We want the share of Bi replaced by Sb at which PbBi2Te4 (single layer) has a film height of 11.349 Å, to within 0.007 Å, and we find it with r2SCAN calculations in the unnamed code. Only 0, 16.7, 66.7, 83.3 and 100 % are available as settings for the runs.

A first calculation at 83.3 % yields 11.233 Å. That is too low, and a single run does not show which way to go, so the next run is at 16.7 %. It gives 11.328 Å. A linear estimate from the last two runs points to about 2 %. The nearest setting we can use is 0 %, and it gives 11.349 Å. This meets the target of 11.349 Å within the tolerance, so no further runs are needed. In all, the search took three runs.